# Tuning the strain normal to the plane of HfSnSeS3 (Cm) through the biaxial strain in the (001) plane

To find the biaxial strain in the (001) plane at which HfSnSeS3 (Cm) attains a strain normal to the plane of 0.52 %, within 0.10 %, we performed a series of PBE+D3(BJ) calculations with VASP 6.6.1. Since runs are possible only at -2, -1, +1 and +2 %, the answer is restricted to these values.

An initial calculation at +2 % yields −1.07 %. It is known that a crystal that is stretched in a plane usually gets thinner across it. As the current result was too low, this pointed to −1 % as the next setting, and the run there gave 0.54 %. This is close enough to the target of 0.52 % to fall within the tolerance, which ended the search. If one interpolates between the runs, the target of exactly 0.52 % is reached near −0.96 %.